The target is a formation energy of -0.3174 eV/atom, with a tolerance of 0.0700 eV/atom, and the candidates are 12 crystals of space group F-43m. Their formation energy is calculated one by one with PBE in GPAW.

The mean nearest-neighbour distance of each candidate, known from earlier calculations, is listed in the table below.

\begin{tabular}{lr}
\hline
candidate & mean nearest-neighbour distance (Å) \\
\hline
LiHf4CuS8 & 2.40 \\
Cu2AgPb & 2.85 \\
TiCu2Au & 2.68 \\
TiTaNi4 & 2.52 \\
Mg4SnPbO8 & 2.05 \\
LuInCuAu & 2.93 \\
TiCo4W & 2.48 \\
NiCu2Sn & 2.63 \\
TiAlWMo & 2.73 \\
YFeNi4Se8 & 2.47 \\
ZrTiIr4 & 2.74 \\
MgMn4O8 & 1.94 \\
\hline
\end{tabular}

For crystals of space group F-43m, it is known from earlier results that the mean nearest-neighbour distance and the formation energy mostly rise together: those with a larger mean nearest-neighbour distance tend to have a higher formation energy. This served as a guide in choosing.

The search begins with MgMn4O8, for which the calculation gives -1.7936 eV/atom. This is too low, so a crystal with a larger mean nearest-neighbour distance is tried next: TiTaNi4, whose mean nearest-neighbour distance is 2.52 Å. It gives -0.2995 eV/atom. With this result the search is complete: this crystal is the one that was looked for, and it took two runs to find it.